Maximum atomic spin moment among crystals of space group P3m1

In this part we want to find which of 9 crystals of space group P3m1 has a maximum atomic spin moment of 1.199 μB, within 0.100 μB. The maximum atomic spin moment is calculated for one candidate at a time with PBEsol in Quantum ESPRESSO 7.5. The table below lists the volume per atom of each candidate, taken from earlier calculations.

| candidate | volume per atom (Å³) |
|---|---|
| MnCoPt2 | 13.6 |
| Ni2PCl | 14.7 |
| Co2RhRu | 12.1 |
| CrCuTeSe | 18.7 |
| CoNiRu2 | 12.1 |
| CoNi2Ru | 11.3 |
| MnHgS2 | 23.1 |
| TiCo6Si3Ge3 | 11.9 |
| TiVCN | 9.3 |

Among crystals of space group P3m1, earlier results show that a larger maximum atomic spin moment is mostly found where the volume per atom is larger. This guided our choice. First we calculated Co2RhRu: 1.778 μB. This is too high, so next we tried a crystal with a smaller volume per atom: CoNi2Ru, whose volume per atom is 11.3 Å³. It gives 1.532 μB. This is higher than we want, so we went to TiVCN, whose volume per atom of 9.3 Å³ is smaller. We get 0.220 μB. That is where we had to stop. Our results and the search rule point to a volume per atom somewhere between 9.3 Å³ and 11.3 Å³, and none of the candidates left on the list sits in that range. CoNi2Ru came closest, with 1.532 μB.